This experiment searches 15 films that contain fluorine for an electron affinity of 3.82 eV, allowing 0.20 eV either way. Each candidate is calculated separately with PBEsol, using GPAW. The band gap of each candidate is known from earlier calculations and is listed in the table below.

| candidate | crystal structure | film | band gap (eV) |
|---|---|---|---|
| CaCdF4(100) | C2/m | 12.5 Å | 4.3 |
| CrF3(10-10) | R-3c | 7.1 Å | 0.4 |
| K2MgH2F2(001) | I4/mmm | 13.3 Å | 3.6 |
| CaHF(110) | half-Heusler | 5.7 Å | 3.7 |
| CdPbF4(001) | – | 8 Å, Cd at the surface | 3.6 |
| CsBiClF5(11-20) | – | 8 Å, Cl at the surface | 2.4 |
| Ca2PbF6(10-10) | P-3m1 | 13.7 Å | 4.7 |
| AgHF2(11-20) | R-3m | 5.6 Å | 2.0 |
| Si3F(111) | – | 9 Å, H-capped, F at the surface | 0.8 |
| KNaF2(11-20) | R-3m | 5.2 Å | 4.6 |
| Cs2SnF6(11-20) | P-3m1 | 6.3 Å | 5.5 |
| CsBiF6(11-20) | R-3 | 8.0 Å | 3.4 |
| PbBrF(100) | P4/nmm | 6.2 Å | 2.5 |
| NaAgH2F4(010) | C2/m | 3.5 Å | 3.2 |
| SnF2(001) | P4_12_12 | 12.4 Å | 3.4 |

For films that contain fluorine, earlier results suggest that the band gap and the electron affinity mostly move in opposite directions. Candidates with a larger band gap are therefore expected to have a smaller electron affinity.

Starting with KNaF2(11-20), the calculated electron affinity is 1.10 eV.

The result lies below the target, which points to a smaller band gap. The next candidate is PbBrF(100), with 2.5 eV, and it gives 3.36 eV.

A straight line through the last two results puts the target at a band gap of about 2.1 eV. Of the remaining candidates, AgHF2(11-20) comes nearest (2.0 eV), and it gives 3.93 eV.

This crystal is the one that was looked for, so the search ends here.